To locate the pressure at which NiSi (Pnma) attains a change in volume per atom of −9.7 % within 0.4 %, we performed PET-OMAD-S calculations in UPET 0.3.1 at several settings. Within the present set of calculations, the setting can take only the values 5, 10, 15 and 20 GPa, and values in between are not accessible.

We begin at 5 GPa, where the calculation yields −2.8 %. With the first run placed at the outermost setting and its result above the target, every remaining candidate lies on one side. The next step is 15 GPa, and it gives −7.7 %. Fitting a straight line to the last two results suggests a setting of about 19.1 GPa. The run at 20 GPa, which is closest to this estimate, gives −9.8 %. That is close enough to the target, so the search stops at this point, having taken three runs.